For ZnCd5Te6 (P3m1), we search for the biaxial strain in the (11-20) plane that brings the mean nearest-neighbour distance to 2.778 Å, accepting any result within 0.001 Å. All runs use PET-OMAD-S in UPET 0.3.1. Runs are available at 0, +0.75, +1.5 and +2.25 % and at no other settings.

At +0.75 %, the starting point, the calculation yields 2.772 Å. The value obtained so far is too low. Since stretching a crystal usually moves its atoms apart, the next run uses +1.5 %, which gives 2.778 Å. The result is close enough to the target of 2.778 Å, and no further runs are needed.